Goal: the share of Br replaced by I at which LiBr (rock salt) has a density of 3.71 g/cm³, within 0.03 g/cm³. Calculations with r2SCAN in VASP. Only 0, 25, 50, 75 and 100 % are available as settings.

Beginning at 0 %: 3.57 g/cm³. Value too low at the extreme setting of the first run. That leaves settings on one side only. Next: 50 %, giving 3.84 g/cm³. A straight line through the last two runs reaches the target near 26 %. The nearest available setting is 25 %, which gives 3.69 g/cm³. This is within tolerance, and the search ends after three runs.